The aim is to find the biaxial strain in the (100) plane that brings the volume per atom of CoPdSi2 (P2_1) to 12.275 Å³, to within 0.020 Å³. Calculations use PBEsol in VASP 6.6.1. Any run has to use one of 0, +1, +2 and +3 %.

A first run at 0 % returns 12.179 Å³. It is known that stretching a crystal usually gives it more volume. As the current value is too low, the search moves to +1 % and obtains 12.280 Å³. The target of 12.275 Å³ is thus met within the tolerance after two runs.